We want the minimum direct gap of LiNbO3 (R-3c) to come to 4.723 eV, within 0.006 eV, and ask which pressure achieves this. The answer comes from HSE06@PBE calculations in GPAW 26.7.0. The crystal structures used here had been relaxed beforehand with PBEsol. Only the settings 0, 3, 6 and 9 GPa are open to calculation, and no values in between can be tried.

Our first calculation is made at 0 GPa. It gives 4.606 eV.

Starting at an end of the range gave a value that was too low. That leaves a single direction to search in, and the next choice is 3 GPa. It yields 4.647 eV.

The last two points, joined by a straight line, reach the target at about 8.6 GPa. At 9 GPa, the nearest setting, the result is 4.721 eV.

This result lies within the tolerance, which completes the search.